## The minimum direct gap of AlP (zinc blende) as a function of shear strain between [001] and [110]

Using PBEsol in VASP 6.6.1, we search for the shear strain between [001] and [110] that gives AlP (zinc blende) a minimum direct gap of 3.027 eV, within 0.006 eV. Only the settings 0, +0.75, +1.5 and +2.25 % were available for the calculations.

The first run, at 0 %, gives 3.152 eV. Our first run used the outermost setting there is, and the value it gave is too high. That leaves just one side to explore, so we move on to +0.75 %, which yields 3.117 eV.

Drawing a straight line through the last two results, we expect the target at about +2.68 %. The nearest setting we can use is +2.25 %. It gives 3.027 eV. Since the result now agrees with the target within the tolerance, no further runs are needed.